In this example, runs with EAM in LAMMPS are made at different settings of pressure until the lattice parameter c of NiCu3 (Cmmm) lies within 0.004 Å of 8.396 Å. Only the settings 0, 1.5, 3, 4.5 and 6 GPa can be computed.

The first run, at 0 GPa, gives 8.433 Å.

The value so far is too high. Since pressure usually shortens the lattice parameters, the next setting is 3 GPa, which gives 8.399 Å.

This meets the target of 8.396 Å within the tolerance. The search is complete.